For HgSe (zinc blende), the biaxial strain in the (111) plane is sought that brings the strain normal to the plane to 2.2 %, within 0.2 %, using r2SCAN calculations in the unnamed code. Only the settings -2.4, -1.2, +1.2 and +2.4 % can be computed.

The first run, at +2.4 %, gives -2.1 %. The value so far is too low. Since a crystal that is stretched in a plane usually gets thinner across it, the next run uses -1.2 %, which gives 1.1 %. By a linear estimate the target lies at about -2.4 %. The run at -2.4 %, the nearest setting, gives 2.3 %. This is within the tolerance, so the search ends.